For Ti4PtSi3 (Pm), the strain along [001] under uniaxial stress is varied until the volume per atom lies within 0.010 Å³ of 15.608 Å³. The volume per atom at each setting is calculated with SevenNet-l3i5 in SevenNet 0.13.0. Runs are available only at -3, -1.5, 0, +1.5 and +3 %.

At 0 %, the starting point, the result is 15.738 Å³.

The last result is too high. Given that stretching a crystal usually gives it more volume, the search continues with -3 %. The result there is 15.610 Å³. This is within the tolerance, and the search ends.